**Adjusting pressure in Co3Ni4Pd8Pt (R3m) until the lattice parameter c matches the target**

Goal: a lattice parameter c of 102.04 Å for Co3Ni4Pd8Pt (R3m), within 0.10 Å, by tuning the pressure. Calculations: EAM in LAMMPS. The settings open to me are 0, 4, 8 and 16 GPa, and nothing else.

The first run, at 16 GPa, gives 100.90 Å.

The current value is too low, and pressure usually shortens the lattice parameters. That points me to 8 GPa, which came out at 102.07 Å.

Good enough: the result is within tolerance, and I made two runs in total.